The aim is to find the thickness of a film with (11-20) faces at which CoNi (R-3m) has a net spin moment per atom of 1.215 μB (tolerance 0.004 μB). Calculations were run with LDA in SIESTA 5.4.2. The crystal structures had been relaxed beforehand with PBEsol, not with the method used for these calculations. The available settings are limited to 3.7, 4.9, 6.1 and 7.3 Å.

Run 1 is at 6.1 Å and gives 1.190 μB. The result is under the target, but one run alone gives no direction. At 3.7 Å, the value is 1.259 μB. The target falls between 3.7 Å and 6.1 Å. A run at 4.9 Å, within that range, returns 1.214 μB. That lies close enough to 1.215 μB, and the search stops after three runs.